For Ag (hcp), the volume per atom depends on the biaxial strain in the (0001) plane. We look for the setting that gives 17.0 Å³, within 0.1 Å³, using PBEsol in VASP. The choice is restricted. Runs are possible at -1.5, 0, +1.5 and +3 %, and not at values in between.

A first calculation at 0 % gives 16.7 Å³. Here the result is too low. Since stretching a crystal usually gives it more volume, we can tell where to look rather than guess. The next run uses +3 %, and it yields 17.3 Å³. Following the straight line through the last two runs leads to about +1.5 %. So the next run is at +1.5 %, which yields 17.0 Å³. That value is near enough to the target, so we stop after three runs.